Target transverse strain of GeSn5N8 (F-43m): scan over strain along [001] under uniaxial stress

This search looked for the strain along [001] under uniaxial stress at which GeSn5N8 (F-43m) had a transverse strain of 0.46 %, within 0.09 %. All runs used r2SCAN in VASP. Only the settings -3, -1.5, +1.5 and +3 % were accessible to the calculations.

We started at +3 %, which gave -0.87 %.
So far the value had been too low. It is established that a crystal that is stretched in one direction usually shrinks across it, so -1.5 % was chosen for the next run, and it gave 0.48 %.
This met the requirement, and no further runs were made.
Interpolation between the runs placed the exact value of 0.46 % at about -1.43 %.